At which share of B replaced by In does the bulk modulus of BN (zinc blende) reach 358.37 GPa, within 10.00 GPa? We answer this with PET-OMAD-S calculations in UPET 0.3.1. The accessible settings are restricted to 0, 25, 50, 75 and 100 %.

We start at 75 % and obtain 170.46 GPa.
This is too low, and one run does not show which direction raises it. A second run at 25 % gives 269.76 GPa.
The step was too small, though correctly directed. The next run, at 0 %, gives 363.70 GPa.
The search is complete after three runs, since this value matches the target within the tolerance.
By interpolation, the setting for exactly 358.37 GPa is about 1.4 %.